At which pressure does the volume per atom of TaNbC2 (P4/mmm) come to 11.112 Å³, within 0.020 Å³? We run r2SCAN calculations in VASP 6.6.1 to find out. At present the workflow accepts just the settings 0, 2.5, 5 and 10 GPa.

The first result is 10.877 Å³, at 10 GPa.

The result so far is too low. Since pressure lowers the volume per atom, the search moves to 2.5 GPa, which gives 11.112 Å³.

This is within the tolerance, so the search ends.